The formation energy of 11 crystals of space group Pm is calculated one by one with PBEsol in VASP 6.6.1 until one comes within 0.04 eV/atom of -1.50 eV/atom.

The table below gives the known mean atomic mass of each candidate.

| candidate | mean atomic mass (u) |
|---|---|
| ZnAl2GeN4 | 31 |
| Al2Ga2InP5 | 46 |
| HfMoCN | 75 |
| ZnAl2SnN4 | 37 |
| ZnAl2SiN4 | 25 |
| HfSiGe2O8 | 40 |
| NiPd2PtGe4 | 95 |
| ScAl6GaN8 | 24 |
| Mg3CdSe2S2 | 51 |
| Si2Sn | 58 |
| ScAl3N4 | 23 |

Earlier results for crystals of space group Pm show that those with a higher mean atomic mass mostly have a higher formation energy. This guides the choice of the next candidate.

1. Starting with NiPd2PtGe4, the calculation gives -0.47 eV/atom.
2. With the value too high, a candidate with a lower mean atomic mass follows. Si2Sn, whose mean atomic mass is 58 u, gives 0.13 eV/atom.
3. With Si2Sn, the result moved in the wrong direction, so the mean atomic mass does not fully determine the outcome. The search continues from here. With the value too high, a candidate with a lower mean atomic mass follows. ScAl6GaN8, whose mean atomic mass is 24 u, gives -1.40 eV/atom.
4. This is above the target, and ScAl3N4 is chosen next for its lower mean atomic mass of 23 u. It yields -1.52 eV/atom.

This matches the target of -1.50 eV/atom, so the search stops with this crystal.